**Determination of the shear strain between [110] and [001] that yields a target mean nearest-neighbour distance in EuZn2Ge2 (P4/nmm)**

This section determines the shear strain between [110] and [001] at which the mean nearest-neighbour distance of EuZn2Ge2 (P4/nmm) equals 2.6674 Å to within 0.0007 Å, using PBE calculations in VASP. Within the present scheme, calculations are possible exclusively at 0, +1.5, +3 and +4.5 %.

A first calculation at 0 % gives 2.6812 Å.

The search began at an extreme of the available settings. The value obtained there was too high, which leaves only settings on one side. Of these, +1.5 % is taken next and gives 2.6768 Å.

A linear estimate from the last two runs gives about +4.7 %. Since +4.5 % is the nearest available setting, it is used next, yielding 2.6671 Å.

The result is within the tolerance, so the search is complete after three runs.